## Tuning the density of Y3In5N8 (Cmm2) through the biaxial strain in the (001) plane

The aim of this part of the work was to locate the biaxial strain in the (001) plane for which the density of Y3In5N8 (Cmm2) equals 7.720 g/cm³ within a tolerance of 0.020 g/cm³. The calculations were carried out with PET-OMAD-S in UPET 0.3.1. Since runs are possible only at -2.4, -1.2, 0, +1.2 and +2.4 %, the answer is restricted to these values.

An initial calculation at 0 % yields 7.485 g/cm³.

It is known that stretching a crystal usually lowers its density. As the current result was too low, this pointed to -2.4 % as the next setting, and the run there gave 7.730 g/cm³.

The result is thus within the tolerance, and the search concluded after two runs in total.

Interpolation between the existing runs indicates that exactly 7.720 g/cm³ corresponds to a setting of about -2.30 %.